I go through 14 crystals that contain sulfur one by one, calculating the density with PBE in Quantum ESPRESSO, until one is within 0.20 g/cm³ of 5.40 g/cm³. For all candidates the mean atomic mass is known beforehand, as listed here:

| candidate | mean atomic mass (u) |
|---|---|
| NaLaTi2S6 (Amm2) | 45.00 |
| ZrS2O6 (Pa-3) | 27.93 |
| Mg5Te2S3 (R3m) | 47.29 |
| Sn3Se2S (Immm) | 91.02 |
| BaS2 (Cmmm) | 67.15 |
| CuBS2 (R3m) | 34.62 |
| CdSnTeS (P4/mmm) | 97.69 |
| Ba3PbS4 (Pm-3m) | 93.43 |
| NaReS4 (I4_1/amd) | 56.24 |
| Zn2CdS3 (Cmc2_1) | 56.56 |
| LaPb2PS6 (C2/m) | 77.66 |
| CoPdSO (R3m) | 53.35 |
| HgSbS2 (R-3m) | 96.62 |
| CdS (NiAs type) | 72.23 |

Among crystals that contain sulfur, a higher mean atomic mass has mostly gone with a higher density in earlier results, so I let the mean atomic mass guide my choice.

1. For NaLaTi2S6, the first candidate, the density is 3.40 g/cm³.
2. That is below the target. I move to a higher mean atomic mass and take LaPb2PS6 (77.66 u), which gives 5.34 g/cm³.

This crystal meets the target of 5.40 g/cm³, and the search is over.